Which of these 13 crystals that contain arsenic has a Debye temperature of 358 K, give or take 10 K? We work through them one by one with PET-OMat-S runs in UPET 0.3.1.

The table below gives the mean nearest-neighbour distance of each candidate, taken from earlier calculations.

```
candidate	mean nearest-neighbour distance (Å)
Al2GaInSbAs3 (Pm)	2.556
Ga3InSb2As2 (P3m1)	2.600
MgSiAs2 (I-42d)	2.449
Ga2AsP (P-4m2)	2.430
Ga6Sb3As2P (Pm)	2.510
KSnAs (P6_3mc)	2.953
Nb2W2As3P5 (Cm)	2.500
Ti2V2Si4As3P (I4mm)	2.545
AlIn4As2P3 (R3m)	2.553
In4SbAsP2 (Pm)	2.632
Al2Ga2Sb2AsP (Pm)	2.496
Al5GaAsPN4 (P3)	1.994
KMgAs (P4/nmm)	2.991
```

Earlier work on crystals that contain arsenic suggests a rule of thumb: where the mean nearest-neighbour distance is larger, the Debye temperature is mostly lower. We follow it here.

The first run is Ga6Sb3As2P, giving 281 K. Below target. Next is Ga2AsP, with a smaller mean nearest-neighbour distance (2.430 Å). Result: 357 K. That settles it: this is the crystal we were looking for.